Target: a maximum instantaneous d-shell moment of 1.55 μB, within 0.09 μB. Candidates: 9 crystals that contain nitrogen. Method: PBEsol+DMFT in w2dynamics, one candidate at a time. The structures used here come from an earlier relaxation with PBEsol. The DMFT results are for the paramagnetic state at 600 K.

Earlier calculations provide the maximum lasting d-shell moment for all candidates, as listed here.

<table>
<tr><th>candidate</th><th>structure</th><th>max. lasting moment of a d shell (μB)</th></tr>
<tr><td>MnCN2</td><td>P-6m2</td><td>4.73</td></tr>
<tr><td>NiCN2</td><td>Cmcm</td><td>1.70</td></tr>
<tr><td>MgTiN2</td><td>I-42d</td><td>0.00</td></tr>
<tr><td>Nb3VCN3</td><td>P3m1</td><td>0.19</td></tr>
<tr><td>HfNbN2</td><td>P6_3/mmc</td><td>0.05</td></tr>
<tr><td>W3MoN4</td><td>P3m1</td><td>0.12</td></tr>
<tr><td>Ti2N</td><td>rutile</td><td>0.09</td></tr>
<tr><td>Mn4N</td><td>Pm-3m</td><td>3.01</td></tr>
<tr><td>Mn3N2</td><td>I4/mmm</td><td>3.71</td></tr>
</table>

Earlier results for crystals that contain nitrogen show that those with a larger maximum lasting d-shell moment mostly have a larger maximum instantaneous d-shell moment. This guides the choice.

We start with MgTiN2. It gives 1.38 μB. Below the target, so we move to a larger maximum lasting d-shell moment. Nb3VCN3 has 0.19 μB and gives 1.73 μB. This is too high. So a crystal with a smaller maximum lasting d-shell moment is next: HfNbN2, with 0.05 μB. It gives 1.58 μB. This is the one that was looked for. The search stops after three runs.